Locating the biaxial strain in the (001) plane at which LaS (rock salt) reaches a set mean nearest-neighbour distance

Using the unnamed code with PBEsol, we vary the biaxial strain in the (001) plane for LaS (rock salt) until its mean nearest-neighbour distance comes to 2.891 Å, within 0.001 Å. Only the settings 0, +1, +2 and +3 % can be computed, and the search is restricted to them.

The first run, at 0 %, gives 2.903 Å. Run one was made at the edge of the available settings. Its value was too high, which leaves settings on one side only. Setting +2 % comes next and gives 2.891 Å. That meets the target of 2.891 Å within the tolerance. The search ends after two runs.